## Finding the share of O replaced by S that gives Li2O (antifluorite) a target density

The aim here is to find the share of O replaced by S at which Li2O (antifluorite) has a density of 1.716 g/cm³, within 0.010 g/cm³, using PBEsol calculations in ABINIT. No intermediate settings are available, as runs are limited to 0, 25, 50, 75 and 100 %.

At 100 %, the initial run yields 1.687 g/cm³. With the first run at the limit of the range giving too low a value, the remaining settings all lie on one side of it. Of these, 75 % is taken next. The result is 1.762 g/cm³. Between 75 % and 100 %, which are neighbours among the available settings, the result passes through 1.716 g/cm³ without either run landing within the tolerance. The closest result is 1.687 g/cm³, from 100 %. Interpolating linearly gives an estimate of about 90 %.